Using rev-vdW-DF2 in VASP 6.6.1, we calculate the density of 12 crystals that contain hafnium one at a time until one reaches 7.789 g/cm³, within 0.070 g/cm³. The following table gives the mean atomic mass, already available for all candidates.

| candidate | structure | mean atomic mass (u) |
|---|---|---|
| HfTiTe2Se2 | Pm | 106.6 |
| HfSi2 | fluorite | 78.2 |
| HfMoTe3Se | P3m1 | 122.7 |
| ZrHf2Te5S | Cm | 124.3 |
| HfMoTe3S | P3m1 | 114.9 |
| ZrHfNb2Se8 | P2/m | 90.6 |
| HfW2MoSe8 | P1 | 106.2 |
| HfTiS4 | P3m1 | 59.1 |
| HfS2 | CdI2 type | 80.9 |
| HfSnO3 | R-3 | 69.0 |
| Hf4SeS7 | P3m1 | 84.8 |
| HfWTeS3 | P3m1 | 97.7 |

Earlier results give a useful pointer here: among crystals that contain hafnium, those with a higher mean atomic mass tend, in most cases, to have a higher density as well. The first candidate is ZrHfNb2Se8, and its density comes out as 6.529 g/cm³. This is too low, so a crystal with a higher mean atomic mass is chosen next: HfMoTe3S, with a mean atomic mass of 114.9 u. It gives 7.472 g/cm³. The last two results, joined by a straight line, point to a mean atomic mass of about 123.1 u. We take HfMoTe3Se, whose mean atomic mass of 122.7 u is closest, and obtain 7.758 g/cm³. This crystal is therefore the one being looked for, and the search stops.